Finding the biaxial strain in the (001) plane for a set volume per atom in V2Cd2O7 (C2/m)

This entry finds the biaxial strain in the (001) plane at which the volume per atom of V2Cd2O7 (C2/m) reaches 14.53 Å³, within 0.03 Å³. Calculations with PBE in CP2K 2026.2 supply each value. Runs are possible at -3.6, -2.4, -1.2 and 0 % only.

Starting at 0 %, the calculation gives 14.75 Å³. The value so far is too high. Since stretching a crystal usually gives it more volume, the search moves to -2.4 %, which gives 14.46 Å³. Since the results at -2.4 % and 0 % bracket the target, the search continues at -1.2 %, between the two. This gives 14.61 Å³. The search ends without a match. The results for -2.4 % and -1.2 %, two adjacent settings, enclose 14.53 Å³ but both miss the tolerance. Of the two, -2.4 % comes closest with 14.46 Å³. Interpolating linearly between them gives an estimate of about -1.8 %.